Crystals of space group P-31c selected by lattice parameter a

Among 10 crystals of space group P-31c, one with a lattice parameter a of 5.446 Å within 0.030 Å is sought. Candidates are calculated one after another using PBE+U in VASP.

The table below lists the candidates together with their known mean atomic mass.

```
candidate   mean atomic mass (u)
TlCdFeF6                      54
CaCrCuF6                      30
DyCrTeO6                      49
MgVAg5O6                      55
AlTlNiF6                      45
BaCrAgF6                      46
Na2Fe2C2O7                    23
BaVCuF6                       41
SrLiVF6                       29
BaFeAgF6                      46
```

Among crystals of space group P-31c, a higher mean atomic mass has in earlier results mostly gone together with a larger lattice parameter a, and the selection follows this relation.

Calculated first, BaFeAgF6 has a lattice parameter a of 5.920 Å. A result above the target calls for a crystal with a lower mean atomic mass. The next candidate, CaCrCuF6 (30 u), gives 5.453 Å. This crystal thus meets the target of 5.446 Å within the tolerance and ends the search after two runs.